Determination of the biaxial strain in the (001) plane at which FeB (Pnma) attains a specified mean nearest-neighbour distance

At which biaxial strain in the (001) plane does the mean nearest-neighbour distance of FeB (Pnma) come to 1.9504 Å, to within 0.0008 Å? This is answered here by PBE calculations using VASP. Calculations are available only at the settings -1.2, 0, +1.2 and +2.4 %.

The search is begun at 0 %, where 1.9646 Å is found. So far the value is too high. It is known that stretching a crystal usually moves its atoms apart, and the search is therefore moved to -1.2 %, where 1.9507 Å results. The tolerance is met, and no further runs are needed. In all, two runs were made.